# Finding the biaxial strain in the (100) plane that gives AlGaInAs3 (Imm2) a chosen band gap

We want to find the biaxial strain in the (100) plane at which AlGaInAs3 (Imm2) has a band gap of 0.213 eV, give or take 0.020 eV. To do so, we run calculations with TPSS in VASP. The crystal structures used here had been relaxed beforehand with a different method, PBE. The calculations can only be carried out at a fixed set of settings, namely -1.5, 0, +1.5 and +3 %.

A first calculation at 0 % yields 0.437 eV. Since the result lies above the target and one run says nothing about the trend, a second run follows at −1.5 %. The result is 0.479 eV. The last step went the wrong way, so the next run is at +1.5 %, on the other side. It gives 0.224 eV. This result is within the tolerance, which brings the search to an end.